## Density of Si3Ge3N8 (Cc) as a function of biaxial strain in the (001) plane

For Si3Ge3N8 (Cc), the biaxial strain in the (001) plane is varied until the density is within 0.008 g/cm³ of 4.093 g/cm³. All runs use CHGNet 0.3.0 in the chgnet package. Calculations are available only at 0, +1, +2 and +3 %.

Starting value: 4.191 g/cm³ at 0 %.

The current value is too high. Since stretching a crystal usually lowers its density, the next setting is +2 %, which gives 4.090 g/cm³. This value meets the target within the tolerance, and the search is finished after two runs.